The ionisation energy across films that contain germanium and the choice of a candidate

The aim of this numerical experiment is to find, among 12 films that contain germanium, one whose ionisation energy is 7.338 eV within 0.100 eV. The ionisation energy is calculated with r2SCAN in the unnamed plane-wave code, one candidate at a time. The following table lists the band gap of each candidate, as known from earlier calculations.

```
candidate        crystal structure              film  band gap (eV)
ZnGeN2(11-20)                  R3m             9.7 Å          0.536
Ca2Ge3O8(110)                 C2/m             5.1 Å          3.798
GeSn3C2(11-20)                P3m1             7.6 Å          0.438
ZnGeO3(001)                   Pnma             7.5 Å          2.012
Mg2Ge(110)            antifluorite            13.5 Å          0.659
MgGeO3(10-11)                  R-3            12.3 Å          3.186
SrCoGe2O6(001)                C2/c             7.9 Å          1.801
Ge3Sn(10-10)                 P-3m1  14.4 Å, H-capped          0.370
GeC(10-10)                wurtzite   8.4 Å, H-capped          3.073
GeSn3(11-20)                  P3m1   9.1 Å, H-capped          1.049
SiGe(001)                     C2/c   9.6 Å, H-capped          0.675
Si2Ge3Sn(11-20)               P3m1   4.0 Å, H-capped          2.300
```

Earlier results for films that contain germanium show that those with a larger band gap mostly also have a higher ionisation energy, and this guides the choice of the next candidate.

The calculation for Mg2Ge(110), the first candidate, yields 3.984 eV.

Because the last result is too low, we move to Ca2Ge3O8(110), whose band gap of 3.798 eV is larger. The calculation yields 7.241 eV.

With this value inside the tolerance, the crystal sought has been found, and the search ends after two runs.